This study searches among 10 point defects in crystals that contain silicon for one with a substitution energy of 0.38 eV, to within 0.08 eV, calculating candidates one by one with PBE in GPAW.

The change in volume per atom of each candidate is already known from earlier calculations and is listed in the table below.

| candidate | crystal structure | defect | change in volume (%) |
|---|---|---|---|
| CoNi2RuSi8 | P2/m | Zn-doped, cell of 24 atoms | 2.88 |
| Co4Si3Ge | R3 | Pt-doped, cell of 32 atoms | 1.99 |
| Si4Ge | Cm | P-doped, cell of 30 atoms | -0.72 |
| Si2Ge | P-3m1 | As-doped, cell of 24 atoms | -0.20 |
| SiGe2Sn3 | P3m1 | Bi-doped, cell of 24 atoms | 2.02 |
| Si3Ge5 | P-43m | As-doped, cell of 32 atoms | 1.30 |
| ScVSi2S2 | P4mm | Ti-doped, cell of 24 atoms | 0.97 |
| SiGe | Pm | P-doped, cell of 32 atoms | -0.21 |
| Si5Ge7 | P3m1 | Sb-doped, cell of 36 atoms | 2.05 |
| HfTiSi2 | Pmc2_1 | Ag-doped, cell of 32 atoms | 0.99 |

Previous work on point defects in crystals that contain silicon indicates that a larger change in volume per atom usually accompanies a higher substitution energy. This relation helps decide which candidate to try next. For Sb-doped Si5Ge7, the first candidate, the result is 0.77 eV. The value is above the target. The next candidate therefore has a smaller change in volume per atom: Pt-doped Co4Si3Ge, at 1.99 %, gives 0.48 eV. Since the last result is too high, As-doped Si3Ge5 is chosen next for its smaller change in volume per atom of 1.30 %. The calculation gives 0.51 eV. Against the rule of thumb, As-doped Si3Ge5 gave a value further from the target. The change in volume per atom alone does not decide the outcome, and the search goes on. Since the last result is too high, Ag-doped HfTiSi2 is chosen next for its smaller change in volume per atom of 0.99 %. The calculation gives 3.04 eV. The calculation for Ag-doped HfTiSi2 did not follow the rule of thumb, as its result lies further from the target. The change in volume per atom is thus only a rough guide, and the search proceeds. To bring the value down toward the target, we move to a smaller change in volume per atom with P-doped Si4Ge, whose change in volume per atom is -0.72 %. Its result is 0.32 eV. That value is close enough to the target of 0.38 eV, so this crystal is the one sought.